**Finding the biaxial strain in the (001) plane at which Si3GeO8 (P-4) reaches a target minimum direct gap**

Which biaxial strain in the (001) plane gives Si3GeO8 (P-4) a minimum direct gap of 7.024 eV? We accept results within 0.004 eV. The calculations use GPAW with HSE06@PBE. The crystal structures were relaxed beforehand with PBEsol. The choice is limited to 0, +0.8, +1.6 and +2.4 %. A run at a setting in between is not possible.

Our first calculation is at 0 %. It yields 7.108 eV. The first setting lies at the end of the range. Its value is too high. So the search continues on the one side that is left, with +0.8 %. This gives 7.083 eV. Fit a straight line to the last two points. It predicts the target at about +2.69 %. So we try +2.4 %, which gives 7.026 eV. It is within the tolerance. So three runs were enough to reach the target.